We look for a crystal with a bulk modulus of 94.60 GPa, within 9.00 GPa, among 13 crystals of space group Imm2. Candidates are calculated one at a time with PBEsol, using the unnamed plane-wave code.

The table below lists the formation energy of every candidate, taken from earlier calculations.

| candidate | formation energy (eV/atom) |
|---|---|
| Ti3Al3CoIr2Ru3 | -0.88 |
| Mg2Zn2CdS5 | -1.02 |
| Al3SbAsP | -0.33 |
| TiVGe2 | -0.36 |
| Mg2Zn2SiSnO8 | -2.13 |
| Cd3SeS2 | -0.62 |
| Ga2InSb3 | -0.10 |
| ZrHf2CN2 | -1.64 |
| Sc3GaInN5 | -1.19 |
| Na3LiAgBr2Cl3 | -1.48 |
| Na2LiLu3Rh3Sb3 | -0.64 |
| Ga5AsP3N | -0.29 |
| ZrTiVN3 | -1.60 |

The selection is guided by a trend seen in earlier results for crystals of space group Imm2: a higher formation energy mostly comes with a lower bulk modulus.

A first calculation for Ti3Al3CoIr2Ru3 gives a bulk modulus of 236.36 GPa. Since the value is too high, the next choice is Ga2InSb3, with a higher formation energy of -0.10 eV/atom. The result is 48.14 GPa. From the last two results, a straight line reaches the target at a formation energy of roughly -0.29 eV/atom. The remaining candidate closest to this is Ga5AsP3N, at -0.29 eV/atom, and it gives 92.50 GPa. This is the crystal the search was looking for.